Question: at which biaxial strain in the (001) plane does the in-plane stress of Zn2CdS3 (I-4m2) reach 0.7 GPa, within 0.1 GPa? Calculations with PBE+D3(BJ) in CP2K 2026.2 answer it. Runs are possible only at -2, -1, +1 and +2 %.

Starting at +2 % gives 1.3 GPa. Because more stretching needs more tensile stress, a value that is too high points to -1 % as the next setting. It gives -0.7 GPa. From the last two runs, a straight line points to about +1.1 %. Running at the nearest setting, +1 %, gives 0.7 GPa. That is close enough to the target of 0.7 GPa, and the search stops after three runs.